## Films that contain tellurium: picking a crystal with the desired electron affinity

The target is an electron affinity of 4.01 eV, with a tolerance of 0.05 eV, among 10 films that contain tellurium. Each candidate is calculated separately with PBE in VASP. Here is the band gap of each candidate, taken from earlier calculations:

<table>
<tr><th>candidate</th><th>crystal structure</th><th>film</th><th>band gap (eV)</th></tr>
<tr><td>Li4In2Te3(111)</td><td>–</td><td>11 Å, In at the surface</td><td>1.661</td></tr>
<tr><td>Mg2TeS(010)</td><td>Cm</td><td>4.3 Å</td><td>3.000</td></tr>
<tr><td>Sc2GeTe3Se(100)</td><td>Imm2</td><td>8.7 Å</td><td>0.493</td></tr>
<tr><td>Mg3TeSeS(11-20)</td><td>P3m1</td><td>4.3 Å</td><td>2.982</td></tr>
<tr><td>MgPb2Te2Se(110)</td><td>I4mm</td><td>12.6 Å</td><td>0.580</td></tr>
<tr><td>As2Te3(100)</td><td>C2/m</td><td>13.9 Å</td><td>0.519</td></tr>
<tr><td>GeTe(11-20)</td><td>R3m</td><td>12.7 Å</td><td>0.665</td></tr>
<tr><td>Ge4SnTe4S(11-20)</td><td>R3m</td><td>4.2 Å</td><td>0.794</td></tr>
<tr><td>Cd5Te4S(11-20)</td><td>R3m</td><td>6.9 Å</td><td>1.454</td></tr>
<tr><td>MnZnTeO(11-20)</td><td>P3m1</td><td>7.8 Å</td><td>0.778</td></tr>
</table>

In earlier results for films that contain tellurium, the band gap and the electron affinity mostly move in opposite directions. A larger band gap therefore points to a smaller electron affinity, and that guides the choice.

The search begins with Cd5Te4S(11-20), which gives 3.95 eV. The last result lies below the target. Going to a smaller band gap, the choice is Ge4SnTe4S(11-20) with 0.794 eV, giving 3.92 eV. Ge4SnTe4S(11-20) broke the rule of thumb and moved the result away from the target, so more than the band gap is involved. The search continues. Since the value falls short, a candidate with a smaller band gap comes next. That is GeTe(11-20) (0.665 eV), which gives 4.10 eV. Too high. The next candidate is MnZnTeO(11-20), whose band gap is larger at 0.778 eV, and it gives 4.01 eV. That matches the target within the tolerance, so the search stops with this crystal.